**Adjusting biaxial strain in the (111) plane to obtain a given density for LiAu (CsCl type)**

The question is at which biaxial strain in the (111) plane the density of LiAu (CsCl type) reaches 11.71 g/cm³, within 0.03 g/cm³. I answer it with PBEsol calculations in Quantum ESPRESSO 7.5. The set of settings I can compute is fixed to 0, +1, +2 and +3 %, and no other setting can be checked.

I start at +2 %. The result is 11.52 g/cm³. The result so far is too low. Since stretching a crystal usually lowers its density, I move to 0 %, which gives 11.87 g/cm³.

A straight line through the last two runs reaches the target at about +0.9 %. The nearest available setting is +1 %, which gives 11.69 g/cm³. The run at +1 %, with 11.69 g/cm³, meets the target of 11.71 g/cm³. The search is finished after three runs.

All runs described so far are summarized below in the order in which I carried them out.

| strain (%) | density (g/cm³) |
|---|---|
| 2 | 11.52 |
| 0 | 11.87 |
| 1 | 11.69 |